The question was at which biaxial strain in the (0001) plane the volume per atom of Ge2Sb2Te5 (P-3m1) reached 31.61 Å³, within 0.04 Å³. It was answered with rVV10 calculations in the unnamed code. Runs were available for -2.4, -1.6, -0.8 and 0 %, and only for these.

The first run, at -2.4 %, gave 30.84 Å³. -0.8 % was run next and gave 31.37 Å³. It lay on the side indicated by physics, since stretching a crystal usually gives it more volume and the value so far had been too low. The straight line through the last two points crossed the target at about -0.08 %. At 0 %, the nearest setting, the result was 31.63 Å³. The result lay within the tolerance of the target, so no further runs were made.